The target here is a lattice parameter b of 4.46 Å for PtRhRu2 (Pmm2), accepted within 0.01 Å. Runs at different values of the share of Ru replaced by Au are calculated with PET-MAD-S 1.6 in UPET until one meets it. No run can be made at settings other than 0, 6.25, 12.5 and 25 %.

Starting at 0 %, the calculation returns 4.37 Å. The first run used the setting at one end of the available range, and its result was too low. Only settings on one side of it remain, so the next run uses 6.25 %, which gives 4.39 Å. The last two results define a straight line that reaches the target at about 28.1 %. Since the closest setting available is 25 %, the next run uses it and gives 4.46 Å. The search is complete after three runs, because this value is within the tolerance.